We look for the biaxial strain in the (001) plane that gives InAlN2 (Cm) a mean nearest-neighbour distance of 1.968 Å, within 0.001 Å, using r2SCAN calculations in the unnamed plane-wave code. The available runs cover -0.75, 0, +0.75 and +1.5 % and nothing in between.

The first run, at 0 %, gives 1.958 Å.
So far the result is too low, and stretching a crystal usually moves its atoms apart. That points the search toward +0.75 %, where the value becomes 1.963 Å.
Treating the change between the last two runs as linear, we expect the target near +1.50 %. The run at +1.5 %, the nearest available, gives 1.968 Å.
With the target reached within the tolerance, no further runs are needed. In total the search took three runs.